Which pressure puts the minimum direct gap of NbBiO4 (Cmmm) at 0.941 eV, allowing 0.020 eV either way? Runs with PBEsol in GPAW provide the answer. Runs were possible at a fixed set of values, namely 0, 4, 8, 12 and 16 GPa.

The first run, at 0 GPa, gives 1.290 eV. Starting at one end of the range gave a value above the target. The search can now only go in one direction. It continues with 4 GPa. The result there is 1.192 eV. A linear estimate from the last two runs puts the target near 14.2 GPa. We run at 16 GPa, the nearest setting. The result is 0.928 eV. That counts as a match for 0.941 eV. The search stops after three runs.